Determining the pressure that yields a target density in ReMoTe2S2 (Pm)

For ReMoTe2S2 (Pm), the pressure is to be found at which the density equals 8.3 g/cm³ within 0.1 g/cm³. To this end, a series of calculations is performed in VASP 6.6.1 with PBE+D3(BJ). Runs were possible at 0, 2, 4 and 8 GPa only, and the discussion below is confined to these settings.

The search begins at 0 GPa, where the result is 8.0 g/cm³. At 4 GPa, the calculation gives 8.6 g/cm³. This setting was selected because the preceding value was too low and because pressure raises the density. A straight line through the last two results reaches the target at about 2.0 GPa. The nearest available setting is 2 GPa, which gives 8.3 g/cm³. This lies within the tolerance, and the search therefore ends after three runs.